The strain along [010] under uniaxial stress that gives WMoAsP (Pmm2) a chosen volume per atom

The volume per atom of WMoAsP (Pmm2) should come to 15.503 Å³, within 0.009 Å³. The strain along [010] under uniaxial stress that achieves this is sought with PBE in VASP 6.6.1. The available settings are 0, +1.5, +3 and +4.5 %, and nothing in between can be run.

Run one: +4.5 %, giving 15.619 Å³. Current value: too high. It is known that stretching a crystal usually gives it more volume. Accordingly, +3 % comes next and gives 15.581 Å³. The last two results, joined by a straight line, point to about −0.1 %. At 0 %, the closest setting, the value is 15.483 Å³. With the target bracketed by 0 % and +3 %, +1.5 % is tried next. Result: 15.530 Å³. With 0 % and +1.5 % adjacent and the target of 15.503 Å³ between their results, the search can go no further. Each misses the tolerance. The closer one is 0 %, giving 15.483 Å³. A line through both results meets the target at about +0.6 %.